Below, 12 films that contain tellurium are examined one at a time until one has an ionisation energy within 0.1 eV of 4.1 eV. Each ionisation energy is calculated with PBEsol in VASP 6.6.1. Earlier calculations give the mean nearest-neighbour distance for every candidate, as shown in the following table.

| candidate | crystal structure | film | mean nearest-neighbour distance (Å) |
|---|---|---|---|
| GeTe2O6(010) | P2_1/c | 13.7 Å | 1.89 |
| Te5Se(100) | C2 | 11.8 Å | 2.74 |
| Sc2GeTe4(100) | I-4m2 | 5.8 Å | 2.76 |
| ZnTe(11-20) | wurtzite | 8.6 Å | 2.58 |
| Zn3Te2Se(10-10) | – | 11 Å, Se at the surface | 2.50 |
| ZnHg2Te2S(010) | Imm2 | 8.8 Å | 2.56 |
| MgHg2Te2S(11-20) | P3m1 | 4.5 Å | 2.58 |
| Pb3Te2Se(10-10) | P-3m1 | 3.9 Å | 2.90 |
| K4TeC4S3N4(010) | – | 13 Å, Te at the surface | 1.73 |
| CdHg2Te3(11-20) | P3m1 | 9.2 Å | 2.77 |
| Hg4TeSeS2(010) | Cm | 10.8 Å | 2.56 |
| MgTe3(100) | P-42_1m | 3.9 Å | 2.76 |

The choice is guided by what earlier results show for films that contain tellurium: where the mean nearest-neighbour distance is larger, the ionisation energy is mostly lower.

1. First we calculate K4TeC4S3N4(010), which gives 5.6 eV.
2. Since the result exceeds the target, the next choice is ZnTe(11-20), whose mean nearest-neighbour distance of 2.58 Å is larger. It yields 5.4 eV.
3. The value is too high, which points to a larger mean nearest-neighbour distance. The next choice, Pb3Te2Se(10-10) at 2.90 Å, yields 4.1 eV.

This is the crystal we were looking for, and the search ends here.